The task is to identify which of 10 crystals that contain indium has a formation energy of -0.3130 eV/atom, within 0.0400 eV/atom. The formation energy is calculated with PBE in the unnamed plane-wave code, one candidate at a time.

For each candidate, the mean nearest-neighbour distance is available from earlier calculations. The values are as follows.

```
candidate    structure  mean nearest-neighbour distance (Å)
Al3Ga4InAs8       P3m1                                2.492
In4NiAg           I422                                2.856
YIn2N3            Cmcm                                2.209
Ga3In2Sb5           C2                                2.730
AlInO3          I4/mcm                                1.956
In4Cu           I4/mmm                                3.045
In3AsN2          I-4m2                                2.295
InB3Sb4            R3m                                2.373
Al3InN4           P3m1                                1.926
Al2In2Sb3As       Imm2                                2.769
```

In earlier results for crystals that contain indium, the crystals with a larger mean nearest-neighbour distance mostly also have a higher formation energy. The search makes use of this.

For InB3Sb4, the first candidate, the formation energy comes out as 0.3806 eV/atom. As the result exceeds the target, the next candidate should have a smaller mean nearest-neighbour distance. Al3InN4, at 1.926 Å, is chosen and yields -0.9062 eV/atom. The last two results, joined by a straight line, point to a mean nearest-neighbour distance of about 2.132 Å. Calculation for the nearest remaining candidate, YIn2N3 with 2.209 Å, returns -0.3831 eV/atom. A linear estimate from the last two results places the target near a mean nearest-neighbour distance of 2.247 Å. The nearest remaining candidate is In3AsN2, with 2.295 Å, which yields 0.1640 eV/atom. The screening stops here without a result. Taken together, the computed values and the selection rule indicate a mean nearest-neighbour distance between 2.209 Å and 2.295 Å for the wanted crystal, and none of the candidates still untried lies in that range. The value closest to the target of -0.3130 eV/atom was -0.3831 eV/atom, obtained for YIn2N3.